Which of the ruthenium-doped crystals that contain nickel has the wanted change in volume per atom?

Using PET-OMat-S in UPET 0.3.1, we search 9 ruthenium-doped crystals that contain nickel for one with a change in volume per atom of 0.505 %, allowing a deviation of 0.090 %. Candidates are calculated one at a time.

The table below collects the distance to the site's neighbours of the candidates, taken from earlier calculations.

| candidate | crystal structure | defect | mean distance to neighbours (Å) |
|---|---|---|---|
| Co3NiSi8 | Fmmm | Ru-doped, cell of 24 atoms | 2.41 |
| Sc5Co4Ni | P4/mmm | Ru-doped, cell of 40 atoms | 2.73 |
| Co3Ni3Pt2 | Pmmm | Ru-doped, cell of 32 atoms | 2.61 |
| AlNi | CsCl type | Ru-doped, cell of 32 atoms | 2.54 |
| TiCoNiSi6 | P3m1 | Ru-doped, cell of 36 atoms | 2.42 |
| CoNiSi4 | Pmmn | Ru-doped, cell of 24 atoms | 2.41 |
| NiSi2 | fluorite | Ru-doped, cell of 24 atoms | 2.40 |
| LiGa2Ni | Heusler | Ru-doped, cell of 32 atoms | 2.60 |
| FeNiAs4 | R-3m | Ru-doped, cell of 24 atoms | 2.56 |

For ruthenium-doped crystals that contain nickel, a larger distance to the site's neighbours has mostly gone together with a smaller change in volume per atom in earlier results, and this helps us decide which candidate to try.

A first calculation for Ru-doped NiSi2 gives 1.617 %. That is too high. Moving to a larger distance to the site's neighbours, we take Ru-doped AlNi, whose distance to the site's neighbours is 2.54 Å. Its result is 0.965 %. Drawing a straight line through the previous two points, the target should be near a distance to the site's neighbours of 2.64 Å. The nearest remaining candidate is Ru-doped Co3Ni3Pt2, at 2.61 Å, which gives 0.799 %. From a linear estimate, a distance to the site's neighbours of about 2.73 Å should hit the target. Of the remaining crystals, Ru-doped Sc5Co4Ni is closest at 2.73 Å, and its result is 0.453 %. This crystal is the one we were looking for, so the search ends after four runs.